Locating a given elastic constant C11 among crystals that contain titanium

This entry documents a search among 11 crystals that contain titanium for an elastic constant C11 of 505.2 GPa (tolerance 10.0 GPa), evaluating candidates individually with PET-OMAD-S in UPET 0.3.1.

Earlier calculations give the following values of formation energy for the candidates.

```
candidate   structure  formation energy (eV/atom)
HfTiTaN3        P-3m1                       -1.66
TiTaCuRu        F-43m                       -0.17
TiTa2Ru3       P4/mmm                       -0.46
Ti2NbCN2         P3m1                       -1.47
TiNb2Mo3N6       P3m1                       -0.98
Ti2Ge2SeS        P4mm                       -0.92
TiInAg2       Heusler                       -0.04
HfTiGe2          R-3m                       -0.60
Ti4CN3         P4/mmm                       -1.73
TiMoN2           R-3m                       -1.13
Ti3SiC2      P6_3/mmc                       -0.93
```

Among crystals that contain titanium, a higher formation energy has mostly gone with a lower elastic constant C11 in earlier results, and the search uses this as a guide. The search starts with TiTaCuRu, which gives 177.7 GPa. Too low, so the search moves to a lower formation energy. Ti2NbCN2, with -1.47 eV/atom, gives 462.9 GPa. A straight line through the last two results puts the target at a formation energy of about -1.66 eV/atom. Of the remaining candidates, HfTiTaN3 comes nearest (-1.66 eV/atom) and gives 441.1 GPa. The result for HfTiTaN3 does not follow the rule of thumb and lies further from the target. The formation energy alone is thus an incomplete guide. Since the result is below target, Ti4CN3 is chosen for its lower formation energy of -1.73 eV/atom. It gives 495.9 GPa. With this result the target of 505.2 GPa is met within the tolerance, and this crystal is therefore the answer.